Which of 14 crystals that contain chlorine has an effective electron mass of 0.38 mₑ, to within 0.01 mₑ? We calculate the effective electron mass with optB88-vdW in SIESTA, one candidate at a time. The following table collects the minimum direct gap of the candidates, as found in earlier calculations.

| candidate | structure | minimum direct gap (eV) |
|---|---|---|
| Na4Br3Cl | Pm-3m | 4.51 |
| ZrSnCl6 | P-31m | 2.46 |
| KPbCl3 | cubic perovskite | 2.16 |
| Bi2Te2ICl | P3m1 | 1.01 |
| LiAg3Cl4 | P-43m | 2.09 |
| KCdCl3 | cubic perovskite | 2.28 |
| Cs5Br2Cl3 | Immm | 4.42 |
| SnICl | Pnma | 2.39 |
| KCl | rock salt | 5.28 |
| PbCl2 | fluorite | 3.72 |
| SrCl2 | fluorite | 5.62 |
| Sb2Te2ICl | P3m1 | 0.64 |
| LiInNCl | R3m | 0.98 |
| CaMgCd2Cl8 | P2/m | 3.74 |

Among crystals that contain chlorine, a larger minimum direct gap has mostly gone together with a larger effective electron mass in earlier results, and we use this to choose. The search begins with LiInNCl, which gives 0.16 mₑ. That is too low, so next we take a crystal with a larger minimum direct gap: LiAg3Cl4, whose minimum direct gap is 2.09 eV. It gives 0.38 mₑ. So this crystal is the answer, matching 0.38 mₑ closely enough.